For WMo3Se2S6 (Pm), we look for the strain along [010] under uniaxial stress that brings the volume per atom to 18.178 Å³, allowing a tolerance of 0.010 Å³. Each run is a PET-OMat-S+D3(BJ) calculation in UPET 0.3.1. Keep in mind that runs are possible at -1, -0.5, 0, +0.5 and +1 % and at no other settings.

We start with 0 % and obtain 18.078 Å³. We know that stretching a crystal usually gives it more volume. With the current value too low, this points to +0.5 % as the next setting, and the run there gives 18.131 Å³.

A straight line through the last two runs reaches the target at about +0.94 %. The nearest setting available is +1 %, which gives 18.182 Å³. This is within the tolerance, so the search ends here.